### Which of the crystals of space group I-42m meets the band gap requirement

Out of 10 crystals of space group I-42m, one with a band gap of 2.16 eV is wanted, within 0.09 eV. The band gap of each candidate is calculated separately, with HSE06 in VASP. Before these calculations, the structures were relaxed with PBEsol. Each candidate's mean atomic mass is already available and is shown in the table below.

```
candidate   mean atomic mass (u)
Ag2HgSnSe4                106.37
Ca2GaAgTe4                 96.02
ZrZnCu2Se4                 74.95
CdCu2PbTe4                119.64
ZrHf2TiO8                  52.01
Ga4Bi2SbP                 106.20
GaCu2AgTe4                101.89
BaLi2GeSe4                 67.47
Al4Bi2SbP                  84.83
Al4SbAs2P                  51.31
```

In earlier results for crystals of space group I-42m, the mean atomic mass and the band gap mostly move in opposite directions, so that a higher mean atomic mass tends to mean a smaller band gap. The candidates are picked with this in mind.

The first candidate is Ag2HgSnSe4, and its band gap comes out at 0.33 eV. This is too low, so the next candidate has a lower mean atomic mass: ZrZnCu2Se4, whose mean atomic mass is 74.95 u. It gives 1.82 eV. A linear estimate puts the target at a mean atomic mass of about 67.78 u. Of the remaining crystals, BaLi2GeSe4 comes closest with 67.47 u, and its calculation gives 2.19 eV. With this result, the search for a crystal near 2.16 eV is complete.